### Tuning the band gap of SrTe (rock salt) by biaxial strain in the (001) plane

Find the biaxial strain in the (001) plane at which SrTe (rock salt) has a band gap of 2.95 eV, within 0.01 eV. The runs use G0W0@PBE in ABINIT. The geometries come from an earlier relaxation with another method, PBEsol. Runs are possible only at -1.5, 0, +1.5 and +3 %.

We begin at 0 % and obtain 2.83 eV.

The value is below the target, but one point gives no direction. A second run at +1.5 % gives 2.90 eV.

Drawing a straight line through the last two points puts the target near +2.6 %. We run the nearest setting, +3 %, and get 2.95 eV.

This is within the tolerance, and the search stops here, after three runs.